Adjusting share of Ag replaced by Cu to reach a target mean nearest-neighbour distance in Ag (fcc)

This search looks for the share of Ag replaced by Cu that brings the mean nearest-neighbour distance of Ag (fcc) to 2.655 Å within 0.007 Å. All runs use r2SCAN in the unnamed code. We can run the calculations at 0, 25, 62.5, 75 and 100 %, and at no other settings.

A first run at 25 % comes out at 2.822 Å.

Next comes 0 %, because the value is too high and one run alone does not tell which way to go. This gives 2.902 Å.

From the last two runs, a straight line puts the target at about 77 %. Closest to that is 75 %, with a result of 2.635 Å.

The results at 25 % and 75 % lie on either side of the target. A run at 62.5 %, between them, gives 2.672 Å.

Neither 62.5 % nor 75 % is close enough, although these neighbouring settings give results on either side of 2.655 Å. Of the two, 62.5 % is closer, at 2.672 Å. A linear estimate between them reaches the target at roughly 68 %.

All of the runs mentioned above appear in the following table, in the order they were carried out.

```
share replaced (%)  mean nearest-neighbour distance (Å)
25                                                2.822
0                                                 2.902
75                                                2.635
62.5                                              2.672
```